## Finding a wanted band gap among films with (110) faces that contain sulfur

My question here is which of 10 films with (110) faces that contain sulfur reaches a band gap of 1.46 eV, with a tolerance of 0.06 eV. I answered it by calculating candidates one after another with LDA in VASP.

For each candidate I already have the mean nearest-neighbour distance from previous calculations, which the following table lists.

```
candidate     crystal structure                    film  mean nearest-neighbour distance (Å)
Ti4SO7(110)                   –  13 Å, S at the surface                               1.9314
IrSbS(110)               Pmn2_1                  12.1 Å                               2.3967
Mg3ZnS4(110)             P4/mmm                  12.7 Å                               2.4841
Pb5SeS4(110)             I4/mmm                   8.8 Å                               2.8595
Cd2SeS(110)              P4/mmm                   8.2 Å                               2.6745
Hf3C2S(110)                   –  10 Å, S at the surface                               2.2266
Na2S(110)          antifluorite                   6.8 Å                               2.7043
ZrSnS4(110)                Imma                   7.6 Å                               2.4329
BaS(110)              rock salt                  17.8 Å                               3.0676
SnSeS(110)               I4_1md                   7.9 Å                               2.5501
```

In earlier results for films with (110) faces that contain sulfur, the mean nearest-neighbour distance and the band gap have mostly risen together, a larger mean nearest-neighbour distance going with a larger band gap. I follow this trend in picking the next candidate.

The first candidate is Pb5SeS4(110), with a band gap of 0.68 eV. Too low. The next choice is therefore BaS(110), with a larger mean nearest-neighbour distance of 3.0676 Å. Its result is 1.50 eV. With this, I have found the crystal sought. The search took two runs.